Which of 10 crystals that contain aluminium has a minimum direct gap of 6.6 eV, within 0.2 eV? Candidates are calculated one by one with HSE06 in Quantum ESPRESSO. The crystal structures were relaxed beforehand with r2SCAN.

Candidates with their known mean atomic mass:

```
candidate      structure  mean atomic mass (u)
LaScAl2O6          P-3m1                 33.38
Al2AgAuO4          P-6m2                 52.85
Al2O3                R3m                 20.39
Al2PN               P3m1                 24.74
AlP             wurtzite                 28.98
AlAgPt2F12           P-1                 47.06
TiAlAu      half-Heusler                 90.61
Al2CuAgO4          P-6m2                 36.17
ScNb2AlO8           C222                 32.15
AlBN2               P3m1                 16.45
```

Earlier results for crystals that contain aluminium show that a higher mean atomic mass mostly goes with a smaller minimum direct gap. This guides the choice.

LaScAl2O6 comes first, with a minimum direct gap of 5.3 eV.

Below target, so Al2O3 is chosen for its lower mean atomic mass of 20.39 u. It yields 6.1 eV.

To bring the value up, the next candidate has a lower mean atomic mass: AlBN2 (16.45 u). It returns 6.6 eV.

The search ends with AlBN2, at 6.6 eV, after three runs.